Which of the 11 sheets that contain bismuth has an ionisation energy of 5.277 eV, give or take 0.080 eV? I checked one candidate at a time with HSE06 calculations in VASP 6.6.1. The crystal structures were relaxed with PBEsol before these calculations. For each candidate, the band gap is known from previous calculations:

```
candidate    band gap (eV)
GeSnBi4Se8           0.890
BiSbBr6              3.305
BiAsTe2Se            0.924
CuBiCl4              2.318
Bi6Te6SeS2           1.513
BiSbCl6              3.701
Bi3SbTe4Se2          1.157
Bi6Te6Se2S           1.456
BiSb3Te3Se3          0.616
BiSbI6               2.924
BiSb3S6              1.250
```

To choose, I relied on what earlier results show for sheets that contain bismuth: where the band gap is larger, the ionisation energy is mostly higher too.

The first candidate was BiSbCl6, and its ionisation energy came out as 7.737 eV. That is too high, so the next candidate needed a smaller band gap: BiSb3Te3Se3, with 0.616 eV. It gave 5.255 eV. This one fits, and the search ended after two runs.